## Finding the pressure that gives WSi2 (I4/mmm) a chosen lattice parameter c

Here the task is to find the pressure that brings the lattice parameter c of WSi2 (I4/mmm) to 7.800 Å, with a tolerance of 0.004 Å. The runs are done with PBEsol in VASP 6.6.1. For this question I work with the settings 0, 2.5, 5 and 10 GPa only, because those are the ones at which a run can be done.

I begin at 10 GPa, which gives 7.734 Å.

So far the result is too low, and I know that pressure usually shortens the lattice parameters. That points me to 2.5 GPa. It gives 7.798 Å.

This is close enough to the target of 7.800 Å, and the search ends after two runs.